### Searching crystals of space group Pmm2 for a target formation energy

Target: formation energy of −2.39 eV/atom ± 0.06 eV/atom among 10 crystals of space group Pmm2. Candidates are calculated one by one with r2SCAN in VASP 6.6.1. The table lists the mean nearest-neighbour distance of each candidate, taken from earlier calculations.

```
candidate	mean nearest-neighbour distance (Å)
TiNbPb2O6	2.0981
Al2Ga2SbAs3	2.4818
KGaSO	2.1792
Cd8Te6SeS	2.7196
TlW2BiO6	2.1112
KGaSeO	2.2208
TaWMo2As2P2	2.5002
AgPt2IrMo4	2.7404
NbPb2BiO6	2.0831
KGaTeO	2.3213
```

In earlier results for crystals of space group Pmm2, mean nearest-neighbour distance and formation energy mostly rise together: a larger mean nearest-neighbour distance goes with a higher formation energy. The next candidate is chosen on that basis.

1. First candidate: Cd8Te6SeS, formation energy −0.60 eV/atom.
2. Above target. Next is TiNbPb2O6, with a smaller mean nearest-neighbour distance of 2.0981 Å: −2.42 eV/atom.

This crystal matches the target within the tolerance, which ends the search after two runs.